The task is to identify which of 8 crystals with the cubic perovskite structure that contain fluorine has an elastic constant C44 of 9.3 GPa, within 1.0 GPa. The elastic constant C44 is calculated for one candidate at a time with PBEsol in ABINIT 10.8.3. Earlier calculations provide the volume per atom for each candidate. These values are given in the following table.

```
candidate  volume per atom (Å³)
CsSnF3                     21.0
MgAgF3                     12.0
KSnF3                      20.1
KMgF3                      12.8
CsHgF3                     19.2
CsPbF3                     22.4
BaLiF3                     12.4
RbSnF3                     20.4
```

Previous results for crystals with the cubic perovskite structure that contain fluorine suggest that a larger volume per atom is mostly accompanied by a lower elastic constant C44. The next candidate is chosen on this basis.

1. The initial candidate is CsSnF3, which gives 11.9 GPa.
2. Since the result exceeds the target, the next candidate should have a larger volume per atom. This is CsPbF3 (22.4 Å³), which gives 9.7 GPa.

This crystal matches the target of 9.3 GPa within the tolerance. The search ends after two runs.